### A hunt through films with (010) faces for a given work function

We look among 10 films with (010) faces for a work function of 3.919 eV, within 0.060 eV. The work function is computed for a single candidate at a time, using PW91 in SIESTA.

Earlier calculations give the mean nearest-neighbour distance of each candidate. The table lists them.

| candidate | crystal structure | film | mean nearest-neighbour distance (Å) |
|---|---|---|---|
| CoAuSi2(010) | Pmn2_1 | 16.4 Å | 2.3630 |
| YPt(010) | Pnma | 6.7 Å | 2.8513 |
| AlMo3(010) | Immm | 4.4 Å | 2.6211 |
| V3Ga(010) | Cmmm | 6.2 Å | 2.5753 |
| TiSiGe(010) | – | 8 Å, Ge at the surface | 2.5321 |
| Ti2TaSi2Ge(010) | – | 8 Å, Ta at the surface | 2.5218 |
| RuWO4(010) | Cmmm | 6.8 Å | 1.9593 |
| NiIrGe2(010) | P2_1/m | 7.2 Å | 2.4023 |
| Ti2Si2GeSn(010) | – | 8 Å, Sn at the surface | 2.5621 |
| PtIrSi2(010) | P2_1/m | 3.5 Å | 2.3872 |

A rule of thumb guides the next pick. In earlier results for films with (010) faces, those with a larger mean nearest-neighbour distance mostly have a smaller work function.

First up is NiIrGe2(010), with a work function of 4.508 eV. The result is above the target. We turn to a crystal with a larger mean nearest-neighbour distance: AlMo3(010), at 2.6211 Å. Its result is 4.459 eV. To bring the value down, we need a larger mean nearest-neighbour distance. YPt(010) has 2.8513 Å and gives 3.243 eV. So the search comes up empty. The wanted mean nearest-neighbour distance should sit between 2.6211 Å and 2.8513 Å. That follows from the results so far and from the rule that guided the search. But none of the remaining candidates lies in that range. The closest was AlMo3(010), with 4.459 eV.